## Selecting from crystals that contain yttrium by effective electron mass

We search 15 crystals that contain yttrium for an effective electron mass of 0.44 mₑ, within 0.02 mₑ, with one LDA calculation in VASP per candidate. Previously calculated minimum direct gaps of the candidates are given in the table below.

```
candidate          minimum direct gap (eV)
YAlN2 (P-6m2)                          0.5
YInF6 (P4/mmm)                         5.1
YNbSiGeS8 (I-4m2)                      0.8
YAuS2O8 (Amm2)                         2.6
YSc2InN4 (I4/mmm)                      0.5
Y4Te4SeS (Imm2)                        0.8
Y2AlGa2N5 (R3m)                        0.8
YAlGa2As4 (Pm)                         0.7
Y2Al3GaN6 (P3m1)                       1.1
RbYTe2 (R-3m)                          1.9
Y2CdS4 (spinel)                        0.9
YScGaN3 (Imm2)                         1.5
LaYO3 (R-3c)                           4.3
YCuS2O8 (Amm2)                         2.6
YAl5N6 (P4/mmm)                        0.4
```

The choice uses the trend found earlier for crystals that contain yttrium: a larger minimum direct gap mostly comes with a larger effective electron mass. We start with YAlGa2As4, whose effective electron mass comes out as 0.08 mₑ. Since the result is too low, we turn to a larger minimum direct gap and take YAuS2O8 (2.6 eV). It gives 0.53 mₑ. Linearly, the last two results point to a minimum direct gap of about 2.2 eV. Among the remaining candidates, RbYTe2 (1.9 eV) is closest. It gives 0.43 mₑ. This is the crystal sought, and the search ends.